### Target lattice parameter b of In2SeS (Pmn2_1): scan over pressure

The task was to find the pressure at which the lattice parameter b of In2SeS (Pmn2_1) reached 4.2496 Å, within 0.0500 Å. This was answered with calculations using PET-OMat-S in UPET. The available settings were 0, 2, 4 and 6 GPa, and no runs were made at other values.

The first run, at 0 GPa, gave 5.0370 Å. So far the value had been too high. It is established that pressure usually shortens the lattice parameters, so 2 GPa was chosen for the next run, and it gave 4.3978 Å.

Going further in the same direction, we ran the calculation at 4 GPa and obtained 4.1490 Å. We found no available setting that gave 4.2496 Å within the tolerance. The target fell between the results of the adjacent settings 2 GPa and 4 GPa, with 4 GPa the closer at 4.1490 Å. A linear estimate put the crossing near 3.2 GPa.